### Lattice parameter a of Si3Ge (R3m) as a function of pressure

Task: find the pressure at which Si3Ge (R3m) has a lattice parameter a of 3.8769 Å, give or take 0.0010 Å. Each run uses PET-OMAD-S in UPET. Calculations can be run at 0, 0.5, 1 and 1.5 GPa, and at no other setting.

The first run is at 0.5 GPa. It gives 3.8686 Å.

So far the value is too low. Since pressure usually shortens the lattice parameters, the search moves to 0 GPa. The result is 3.8763 Å. That lies within the tolerance. The search is complete after two runs.